Using PBE in the unnamed code, candidates from 12 crystals that contain germanium are calculated in turn to find an elastic constant C12 of 136 GPa, within 4 GPa.

Earlier calculations give the formation energy of every candidate:

```
candidate           formation energy (eV/atom)
Ge3Sb4 (Fd-3m)                           0.297
Hf2SiGeO8 (I-4)                         -2.789
SiGe (R-3m)                              0.023
Ge2SnN4 (R3m)                            0.213
SiGeO4 (P-42_1m)                        -2.065
ZnGeAs2 (I-42d)                         -0.164
Si14GeC (P-42m)                          0.081
La3ScGe3 (P-6m2)                        -0.716
ZrGeN2 (R-3m)                           -0.525
Mg4Ti2SiGeO12 (R3)                      -2.642
GeSn (zinc blende)                       0.027
Mg2GeSnO6 (R3)                          -2.066
```

The choice follows earlier results for crystals that contain germanium: those with a higher formation energy mostly have a lower elastic constant C12.

The first candidate is SiGe. Its elastic constant C12 comes out as 38 GPa. That is below the target, so the next candidate should have a lower formation energy: Mg2GeSnO6, whose formation energy is -2.066 eV/atom. It gives 113 GPa. Linear estimate from the last two results: a formation energy of about -2.707 eV/atom. Next is Mg4Ti2SiGeO12 (-2.642 eV/atom), the closest left, with 138 GPa. Close enough to 136 GPa, so this crystal is the one looked for.